Searching among crystals that contain selenium for a given Fermi velocity

Among 8 crystals that contain selenium, we look for one whose Fermi velocity is 3.23 ×10⁵ m/s, to within 0.03 ×10⁵ m/s. Each candidate is calculated in turn with LDA, using SIESTA 5.4.2. The crystal structures had been relaxed beforehand with another method, rev-vdW-DF2. What we know in advance is the mean atomic mass of each candidate, shown in the table below.

| candidate | structure | mean atomic mass (u) |
|---|---|---|
| Fe2SeS | P4mm | 55.68 |
| FeSe | rock salt | 67.41 |
| CrSeS | P3m1 | 54.34 |
| FeSe | wurtzite | 67.41 |
| FeSe | NiAs type | 67.41 |
| Mn2TeSe | P4mm | 79.11 |
| Fe2TeSe | P4mm | 79.57 |
| FeSe | zinc blende | 67.41 |

For crystals that contain selenium, previous results indicate that the mean atomic mass and the Fermi velocity tend to move in opposite directions, those with a higher mean atomic mass mostly having a lower Fermi velocity. We use this to pick candidates.

The first candidate is Mn2TeSe, whose Fermi velocity comes out as 2.65 ×10⁵ m/s. Too low. Following the rule of thumb, we choose FeSe (rock salt), whose mean atomic mass of 67.41 u is lower, and find 2.38 ×10⁵ m/s. With FeSe (rock salt) the value moved the wrong way. The mean atomic mass guides the search, but it does not decide everything, and we carry on. Since the value is too low, the next candidate is CrSeS, with a lower mean atomic mass of 54.34 u. Its result is 3.25 ×10⁵ m/s. The result meets the target of 3.23 ×10⁵ m/s within the tolerance, and this crystal is the one sought.